## Reaching a chosen density in WMoTe3Se (P3m1) by adjusting biaxial strain in the (0001) plane

The question here concerns WMoTe3Se (P3m1): what biaxial strain in the (0001) plane brings its density to 8.449 g/cm³, give or take 0.010 g/cm³? Calculations with rev-vdW-DF2, carried out in VASP 6.6.1, provide the answer. In answering it, we can draw only on calculations at -1, -0.5, 0, +0.5 and +1 %, the settings at which runs are possible.

At 0 %, the initial run gives a value of 8.516 g/cm³. The result up to this point is too high. It is known that stretching a crystal usually lowers its density, so the setting has to be shifted accordingly, and with +1 % the calculation gives 8.389 g/cm³. From the last two points, a straight line hits the target at about +0.53 %. Running at +0.5 %, as close as the settings allow, yields 8.453 g/cm³. This lies within the tolerance of the target, so the search ends here.